Screening of crystals that contain carbon by transverse speed of sound

The question addressed was which of 12 crystals that contain carbon would have a transverse speed of sound of 3.156 km/s with a tolerance of 0.080 km/s. Calculations with PET-MAD-S 1.6 in UPET 0.3.1 were performed on one candidate at a time.

Values of the mean atomic mass, already known for every candidate, are given in the table below.

```
candidate          mean atomic mass (u)
TiW2CN2 (P-6m2)                    75.9
Nb5MoB3C3 (P3m1)                   52.4
HfSnC2 (Cm)                        80.3
TaNb2CN2 (C2)                      67.8
Hf2V2CN3 (C2/m)                    64.1
Hf3Nb5C5N3 (Amm2)                  68.9
ZrTa3C2 (C2/m)                    109.7
Hf5SnC6 (P-62m)                    90.3
TaNb2W3C5 (Cm)                     88.9
Ta3NbC4 (I4/mmm)                   85.5
Zr4C3N (Pm-3m)                     51.9
Zr2CN (P4/mmm)                     52.1
```

Earlier results for crystals that contain carbon showed that those with a higher mean atomic mass mostly had a lower transverse speed of sound, and this guided the choice of candidates.

TaNb2W3C5 was calculated first, and its transverse speed of sound was found to be 3.257 km/s.

Being too high, the result led to the choice of Hf5SnC6, a crystal with a higher mean atomic mass of 90.3 u, which yielded 3.166 km/s.

The value agreed with the target of 3.156 km/s, so this crystal was taken as the one sought.